### MnFeCo3Ni3 (P4mm): determination of the biaxial strain in the (001) plane that yields a target volume per atom

For MnFeCo3Ni3 (P4mm), the biaxial strain in the (001) plane is varied until the volume per atom comes within 0.01 Å³ of 11.12 Å³, with each setting calculated in SevenNet 0.13.0 at the SevenNet-l3i5 level. Runs are possible at the following settings only: 0, +0.75, +1.5 and +2.25 %.

At +1.5 %, a value of 11.06 Å³ is obtained in the first run. So far the result is too low. It is known that stretching a crystal usually gives it more volume. The search is therefore moved to +2.25 %, and 11.12 Å³ is obtained. The search therefore ends, the target of 11.12 Å³ having been reached within the tolerance after two runs.